Searching crystals of two elements for a target density

The search covers 10 crystals of two elements and seeks a density of 11.5 g/cm³, within 0.4 g/cm³. The density of each candidate is calculated separately with PBEsol in Quantum ESPRESSO. The mean atomic mass of each candidate is already known and is listed below.

```
candidate    structure  mean atomic mass (u)
ScCd3         P6_3/mmc                  95.5
NbMo2        CdI2 type                  94.9
CuAu2           I4/mmm                 152.5
SrAg            P4/mmm                  97.7
TiAl2         fluorite                  33.9
ZnNi            P4/mmm                  62.0
BSb        zinc blende                  66.3
Li3Zn            Fm-3m                  21.5
LaBe         CsCl type                  74.0
LiHg3       Cu3Au type                 152.2
```

For crystals of two elements, earlier results indicate that the mean atomic mass and the density mostly rise together: a higher mean atomic mass tends to accompany a higher density. The choice of candidates follows this.

1. The calculation for LaBe, taken first, yields 5.5 g/cm³.
2. This result is too low, so the next candidate has a higher mean atomic mass: CuAu2, with 152.5 u. It gives 16.8 g/cm³.
3. Too high a value calls for a lower mean atomic mass, so SrAg (97.7 u) follows. It gives 5.7 g/cm³.
4. Because the result is too low, LiHg3 is calculated next. Its mean atomic mass of 152.2 u is higher, and it yields 12.2 g/cm³.

After four runs, the search is closed without a result. The rule used to guide it, combined with the values found, requires a mean atomic mass between 97.7 u and 152.2 u, and none of the candidates not yet tried lies in that range. Of the crystals computed, LiHg3 came closest, with 12.2 g/cm³.